Finding which of the 10 point defects in crystals that contain indium has a defect formation energy of 8.950 eV, within 0.300 eV, meant calculating the candidates one after the other, which I did with PBEsol in VASP.

From earlier calculations, the outward shift of the neighbours of each candidate is already known, as the table below shows.

| candidate | crystal structure | defect | mean outward shift of neighbours (Å) |
|---|---|---|---|
| In2AsP | P-4m2 | P vacancy, cell of 31 atoms | -0.26 |
| InPd5As | P4/mmm | Pd-on-As antisite, cell of 28 atoms | 0.08 |
| Ga3InP4 | R3m | Ga vacancy (site 3 of 3), cell of 31 atoms | -0.12 |
| ScInN2 | R-3m | Sc vacancy, cell of 27 atoms | 0.17 |
| InCuSe2 | I-42d | Cu-on-In antisite, cell of 32 atoms | -0.20 |
| Ga2In3As5 | R3m | Ga-on-In antisite (site 2 of 3), cell of 30 atoms | -0.13 |
| ScAl2InN4 | P3m1 | N vacancy (next to 3 Al and 1 In), cell of 31 atoms | -0.02 |
| Y4AlInN6 | P3m1 | Y vacancy (site 1 of 4), cell of 35 atoms | 0.18 |
| YV2InO8 | I-4 | V vacancy (site 2 of 2), cell of 23 atoms | 0.32 |
| AlInBN3 | Cm | B vacancy (next to 3 N), cell of 35 atoms | 0.29 |

In earlier results for point defects in crystals that contain indium, the ones with a larger outward shift of the neighbours mostly have a higher defect formation energy too, so I picked candidates with that in mind. To begin with I took the Pd-on-As antisite in InPd5As, which gave 3.488 eV. That is too low, so next I took a crystal with a larger outward shift of the neighbours: the V vacancy in YV2InO8, whose outward shift of the neighbours is 0.32 Å. It gave 15.669 eV. A linear estimate from the last two results gives an outward shift of the neighbours of roughly 0.19 Å, so I took the Y vacancy in Y4AlInN6, the nearest of those left at 0.18 Å, and got 9.056 eV. This time the result was 9.056 eV for the Y vacancy in Y4AlInN6, close enough to 8.950 eV, and three runs had been enough.